### Searching among crystals that contain nitrogen for a chosen longitudinal speed of sound

Among 12 crystals that contain nitrogen, a crystal with a longitudinal speed of sound of 6.7 km/s is sought, with a tolerance of 0.1 km/s. Each candidate is calculated in turn, using SevenNet-l3i5 in SevenNet. The following table lists the mean atomic mass, which is known for every candidate.

| candidate | structure | mean atomic mass (u) |
|---|---|---|
| Ta3Mo3C2N | P3 | 96.5 |
| NbN | I4_1md | 53.5 |
| V4CN3 | Pm-3m | 32.2 |
| HfVCN | P3m1 | 63.9 |
| SiGe5N8 | R-3m | 35.9 |
| Y3Sc2AlN6 | P2/m | 39.0 |
| HfMoN | P3m1 | 96.1 |
| ZrTi2VN4 | C2/m | 36.7 |
| HfTiRu2N2 | Pm | 76.1 |
| ZrCrN2 | P-6 | 42.8 |
| TiIn2Co5N2 | I4/mmm | 60.0 |
| ZrHf2TaN4 | I-4m2 | 85.6 |

For crystals that contain nitrogen, earlier results link mean atomic mass and longitudinal speed of sound. Those with a higher mean atomic mass mostly have a lower longitudinal speed of sound. This relation guides the choice. The first candidate is TiIn2Co5N2. Its longitudinal speed of sound comes out as 5.9 km/s. A result that is too low calls for a lower mean atomic mass. The candidate ZrCrN2 has 42.8 u. It yields 6.6 km/s. The result meets the target of 6.7 km/s within the tolerance. This crystal is the one sought, and the search ends after two runs.